Among 16 crystals that contain oxygen, one is to be found whose bulk modulus equals 136.6 GPa within a tolerance of 6.0 GPa. The candidates are calculated one after another, with PBEsol in ABINIT 10.8.3.

The table below lists the formation energy of the candidates, taken from earlier calculations.

\begin{tabular}{lr}
\hline
candidate & formation energy (eV/atom) \\
\hline
BaSnO3 (cubic perovskite) & -2.26 \\
Si2CO6 (C2) & -2.21 \\
ZrO2 (P4\_2/nmc) & -3.51 \\
MgGeO2 (R-3m) & -1.65 \\
YAlO3 (cubic perovskite) & -3.31 \\
Ta2PbO6 (P-31m) & -2.58 \\
AlInO3 (R3c) & -2.32 \\
PbTiO3 (cubic perovskite) & -2.38 \\
HfPbO3 (cubic perovskite) & -2.58 \\
TiSiO4 (Cmmm) & -2.92 \\
ZrSnO3 (cubic perovskite) & -2.38 \\
Si3SnO8 (Pmmm) & -2.35 \\
Ba2ZrSnO6 (P4/mmm) & -2.83 \\
ZrGeO3 (cubic perovskite) & -2.09 \\
HfO2 (P4\_2/nmc) & -3.59 \\
CaZn3O4 (P-43m) & -1.79 \\
\hline
\end{tabular}

Earlier results for crystals that contain oxygen show that those with a higher formation energy mostly have a lower bulk modulus. This is used to guide the choice of the next candidate.

The first candidate is TiSiO4, and its bulk modulus is found to be 257.4 GPa. This is too high, so a crystal with a higher formation energy is taken next: MgGeO2, whose formation energy is −1.65 eV/atom. It gives 136.3 GPa. This result is within the tolerance of the target, so the search among the crystals is complete.